### Which strain along [010] under uniaxial stress gives MgZn3S4 (Pm) the wanted transverse strain

Question: at which strain along [010] under uniaxial stress does the transverse strain of MgZn3S4 (Pm) reach 0.55 %, within 0.07 %? Answered by calculations with PET-OMat-S in UPET. Settings that can be run are limited to -2.4, -1.2, +1.2 and +2.4 %.

Starting at +2.4 %, the result is -0.70 %. Current value: too low. Since a crystal that is stretched in one direction usually shrinks across it, the next setting is +1.2 %. Result: -0.35 %. From a linear estimate through the last two points, the target lies at about -1.9 %. The nearest setting available is -2.4 %, which gives 0.68 %. Bracket -2.4 % to +1.2 %. Intermediate run at -1.2 %: 0.34 %. Between -2.4 % and -1.2 % there is no further setting, and the target 0.55 % lies between their results without either being within tolerance. Nearest result: 0.68 %, from -2.4 %. Estimated crossing by straight line: about -1.9 %.

All runs described above are listed below in the order they were made.

| strain (%) | transverse strain (%) |
|---|---|
| 2.4 | -0.70 |
| 1.2 | -0.35 |
| -2.4 | 0.68 |
| -1.2 | 0.34 |